**A screen of crystals that contain indium for a given minimum direct gap**

Target: a minimum direct gap of 3.1 eV ± 0.1 eV, sought among 13 crystals that contain indium. Each candidate is a separate LDA calculation in SIESTA. All structures were relaxed with PBE+D3(BJ) in an earlier step, and were not relaxed again for these calculations.

The candidates and their previously known mean atomic mass are listed here.

```
candidate      structure  mean atomic mass (u)
Ga7InS8             P3m1                  53.7
GaIn3Se3S             Pm                  85.4
GaIn3S4             P3m1                  67.8
GaInSe2               Cm                  85.6
InB5N6               R32                  21.1
LiInPI               R3m                  69.9
InAuP2O6              C2                  47.0
Ga2In2Se3S          P3m1                  79.8
Ga6In6TeSe9S2       P31m                  83.7
InAgP2O6              C2                  38.1
In2SeS                Cm                  85.2
GaInS2               R3m                  62.2
Ga7InTe8            P3m1                 101.5
```

For crystals that contain indium, earlier results link a higher mean atomic mass to a smaller minimum direct gap in most cases, so candidates were chosen with this in mind.

1. First candidate: InAgP2O6, 1.6 eV.
2. As the result falls short of the target, the next candidate has a lower mean atomic mass. InB5N6 (21.1 u) yields 3.1 eV.

This crystal is therefore the one sought, and the search ends here.